Search among crystals of three elements for a given volume per atom

Which of 12 crystals of three elements has a volume per atom within 0.3 Å³ of 18.3 Å³? Candidates are calculated one by one with PBE+U in VASP.

The mean atomic mass is already known for every candidate and is listed below.

```
candidate	mean atomic mass (u)
LuNiF6 (P4_2/mcm)	43
Ca6Cr5O15 (P1)	28
NaFe3F10 (I-42m)	27
NaFe5O8 (R-3m)	31
Gd2Ni3Ge5 (Ibam)	85
Mn2Cd4O7 (Cmce)	52
Cr4Sb2O11 (C2/m)	37
K4Mn3O6 (P-1)	32
Eu3Pd4Ge4 (I-43m)	107
NiAg4F7 (F-43m)	52
MnNi6O8 (Fm-3m)	36
GdGa4Cu (Cmcm)	83
```

For crystals of three elements, earlier results link a higher mean atomic mass with a larger volume per atom in most cases. Candidates are picked on that basis. The first candidate is Eu3Pd4Ge4, with a volume per atom of 22.2 Å³. Since the value is above the target, a crystal with a lower mean atomic mass is chosen next. This is GdGa4Cu (83 u), which gives 18.3 Å³. The value falls inside the tolerance. This is the crystal the search was for.